Among 14 crystals that contain bismuth, one is sought whose elastic constant C13 equals 96.16 GPa to within 3.00 GPa. Candidates are calculated one by one with LDA in CP2K.

Earlier calculations give the volume per atom for every candidate. The values are as follows.

| candidate | structure | volume per atom (Å³) |
|---|---|---|
| GeBi2Sb2Te7 | P-3m1 | 31.0 |
| Al2InBiAs2 | P3m1 | 26.6 |
| Al3BiO6 | R3 | 9.8 |
| Bi2Te2Se | R3m | 31.0 |
| BiClO | P4/nmm | 18.0 |
| GeBi2Te3S | R3m | 28.7 |
| BiSbTe2Se | R3m | 30.1 |
| CoBi | NiAs type | 17.9 |
| Ga2InBi2P | I-4m2 | 28.4 |
| BiSbSe3 | R3m | 26.4 |
| ScAlBi2O6 | P-6m2 | 13.4 |
| ZrTiCo2Bi2 | P-4m2 | 18.1 |
| BiAsTe2S | R3m | 27.2 |
| In2BiAs | I-42d | 31.8 |

The choice is guided by earlier results for crystals that contain bismuth. In these, a larger volume per atom mostly accompanies a lower elastic constant C13.

Starting with Bi2Te2Se, the result is 31.52 GPa.

This is too low, so a crystal with a smaller volume per atom is next: CoBi, with 17.9 Å³. It gives 97.02 GPa.

This is the crystal sought. The search ends after two runs.